## Biaxial strain in the (001) plane and the density of ScN (rock salt)

The aim of this series of runs is to find the biaxial strain in the (001) plane at which the density of ScN (rock salt) reaches 4.32 g/cm³, within 0.01 g/cm³. Each run is a PBEsol calculation in VASP. Because runs are possible only at -0.5, 0, +0.5 and +1 %, any setting outside this list lies beyond what the data set can address.

The search begins at 0 %, where the result is 4.38 g/cm³.

The value so far was too high, and since stretching a crystal usually lowers its density, the search moved to +0.5 %, which gave 4.34 g/cm³.

The last step went in the right direction but not far enough, so the next run is made further on, at +1 %, and gives 4.31 g/cm³.

The result falls within the tolerance around the target 4.32 g/cm³, which ended the search after three runs.